Bulk modulus among crystals of three elements

Which of these 15 crystals of three elements has a bulk modulus of 68.0 GPa, within 5.0 GPa? Each candidate is calculated in turn, with SevenNet-0 in SevenNet. Each candidate has a known volume per atom from earlier work. The values are these:

| candidate | structure | volume per atom (Å³) |
|---|---|---|
| Ga5SbP4 | I-4m2 | 22.210 |
| Ti3NbSi8 | Amm2 | 14.585 |
| DyScTe2 | R-3m | 27.346 |
| Hg4Se3S | Pm | 29.889 |
| Fe2NiPt | Cmmm | 12.576 |
| Ag6Si2B | P-62m | 16.658 |
| YNbO4 | P-1 | 12.920 |
| Fe2PdPt | C2/m | 13.892 |
| Ca4As2S | P3m1 | 36.730 |
| GeTeO4 | Cmmm | 12.181 |
| TiAlCu | half-Heusler | 16.344 |
| TiCrC2 | R-3m | 9.159 |
| Zr2SiN4 | Cc | 12.290 |
| Mn2CdO4 | I4_1/a | 12.484 |
| SrPbO3 | cubic perovskite | 15.787 |

For crystals of three elements, a larger volume per atom mostly goes with a lower bulk modulus. We use this to pick the next candidate.

1. The search begins with Zr2SiN4, whose bulk modulus is 150.4 GPa.
2. The result is above the target. So the next pick is DyScTe2, with a larger volume per atom of 27.346 Å³. It gives 59.5 GPa.
3. The value falls short. The choice moves to a smaller volume per atom: Ga5SbP4, at 22.210 Å³. It gives 65.5 GPa.

The tolerance is met, so this is the crystal we wanted.